# Search for the pressure at which SiSn (P6_3mc) reaches a given minimum direct gap

Task: find the pressure at which the minimum direct gap of SiSn (P6_3mc) reaches 0.401 eV, within 0.010 eV. Each run calculates the minimum direct gap with PBEsol in Quantum ESPRESSO. Calculations can be run at 0, 2, 4, 6 and 8 GPa and at no other settings.

Run 1 at 0 GPa: 0.323 eV. Result of the first run, at the edge of the range: too low. The search therefore moves to the only side left and runs 2 GPa, obtaining 0.397 eV. That is close enough to 0.401 eV, and no further runs are made.